The goal is the share of Ti replaced by Ge at which TiO2 (Fd-3m) has a mean nearest-neighbour distance of 1.77 Å, to within 0.01 Å. Runs use r2SCAN in the unnamed plane-wave code. Only the settings 0, 25, 50, 75 and 100 % are available for runs.

At 0 %, the calculation gives 1.81 Å.

25 % is tried next and gives 1.77 Å. It was the only direction left, because the first run used an extreme setting and its value was too high. This meets the target of 1.77 Å within tolerance, and the search ends after two runs in total.